We wish to determine the strain along [010] under uniaxial stress for which WMoN2 (C2/m) has a volume per atom of 10.11 Å³, allowing a tolerance of 0.01 Å³. Each trial is a calculation with PBE, carried out in Quantum ESPRESSO. Calculations are available only at the following settings: -1, -0.5, 0, +0.5 and +1 %.

A first calculation at 0 % gives a value of 10.13 Å³. Because stretching a crystal usually gives it more volume, a result that is too high tells us on which side of the current setting to look. The next run uses −0.5 % and yields 10.11 Å³. This lies within the tolerance of the target, and the search ends here after two runs.